Target: a density of 12.5 g/cm³ within 0.3 g/cm³. Candidates: 11 crystals that contain carbon. Calculations: AM05, SIESTA, one at a time.

Candidates and their known mean atomic mass:

```
candidate         mean atomic mass (u)
SiC (R3m)                           20
NbC (rock salt)                     52
Ga4C3 (R-3m)                        45
Zr2CN (C2/m)                        52
Ta2NbCN2 (P-6m2)                    82
CO2 (P6_222)                        15
Li4Tl2SeC (R-3m)                    66
Ga2Au2C3 (R3m)                      81
Li6SeC (P-6m2)                      17
K6SeC (P-6m2)                       41
Na6SeC (P-6m2)                      29
```

For crystals that contain carbon, earlier results indicate that mean atomic mass and density mostly rise together: a higher mean atomic mass usually means a higher density. The next candidate is picked on this basis. First candidate: Ga4C3, with a density of 6.0 g/cm³. Below the target, so the choice moves to a higher mean atomic mass. Ta2NbCN2 (82 u) gives 12.7 g/cm³. The target is 12.5 g/cm³, and this crystal meets it. Total: two runs.